Mean nearest-neighbour distance of Cr7W6 (R-3m) as a function of biaxial strain in the (0001) plane

The biaxial strain in the (0001) plane at which the mean nearest-neighbour distance of Cr7W6 (R-3m) reaches 2.525 Å, within 0.001 Å, is sought by calculations with PBE in the unnamed code. Calculations can be carried out at -1.5, -0.75, 0, +0.75 and +1.5 % and at no other settings.

The initial calculation is performed at 0 % and yields 2.530 Å. The value obtained so far is too high. Since stretching a crystal usually moves its atoms apart, -1.5 % was run next, and 2.518 Å was obtained. The last two runs, joined by a straight line, point to about -0.62 %. The nearest setting that can be used is -0.75 %, where 2.525 Å is found. The target of 2.525 Å is thereby met within the tolerance. No further runs are needed.